**Finding the biaxial strain in the (010) plane that gives ReMo3S8 (Pmm2) a chosen volume per atom**

For ReMo3S8 (Pmm2), the biaxial strain in the (010) plane is varied until the volume per atom reaches 16.4 Å³ within 0.1 Å³, with each run calculated by PBE+D3(BJ) in the unnamed code. The choice is limited to -3, -2, -1 and 0 %, because runs were possible only at these settings.

At 0 %, the first calculation gives 17.2 Å³.

Up to this point the value was too high. It is known that stretching a crystal usually gives it more volume, so the search moved to -1 % and obtained 16.9 Å³.

A linear estimate based on the last two runs points to about -2.7 %. We therefore run at -3 %, the closest available setting, and obtain 16.4 Å³.

The difference from the target is within the tolerance, and the search was complete after three runs.

The complete set of runs, in the order in which they were made, is shown in the table below.

| strain (%) | volume per atom (Å³) |
|---|---|
| 0 | 17.2 |
| -1 | 16.9 |
| -3 | 16.4 |